## Searching among crystals that contain nickel for a given bulk modulus

To find a bulk modulus of 139.7 GPa, within 3.0 GPa, among 12 crystals that contain nickel, we calculate the bulk modulus of single candidates in turn, with PET-OMat-S in UPET.

Earlier calculations give the following values of volume per atom for the candidates.

```
candidate            volume per atom (Å³)
Fe2NiPdPt2 (Cm)                      13.1
TiNi4W (C2/m)                        12.3
Ni2Pd2SiGe (P4mm)                    13.3
Ni3OsB4 (Pm)                          8.6
Fe2NiRu2 (I4mm)                      12.5
La3Ni2 (R-3)                         25.5
Hf2Ni3S2 (R-3m)                      14.7
Ti2CoNiGe2 (Pmn2_1)                  13.9
Al4Ni3Cu2Pt (P3m1)                   14.0
Ni3PdSi2 (P-3m1)                     11.9
MnAlNiPd (P4mm)                      13.5
TiNiSiGe (Pm)                        14.4
```

We let earlier results for crystals that contain nickel guide the choice. In those, a larger volume per atom mostly came with a lower bulk modulus.

First we calculate Ti2CoNiGe2 and find 155.4 GPa. Since we are above the target, we choose a crystal with a larger volume per atom. Hf2Ni3S2, at 14.7 Å³, gives 135.6 GPa. We fall short of the target, so the next candidate is TiNiSiGe, with a smaller volume per atom of 14.4 Å³. Its result is 126.2 GPa. Contrary to the rule of thumb, TiNiSiGe took us further from the target. The volume per atom is evidently not the only factor, so we carry on. Since we are below the target, we choose a crystal with a smaller volume per atom. Al4Ni3Cu2Pt, at 14.0 Å³, gives 138.4 GPa. This is the crystal we were looking for, and the search ends here after four runs.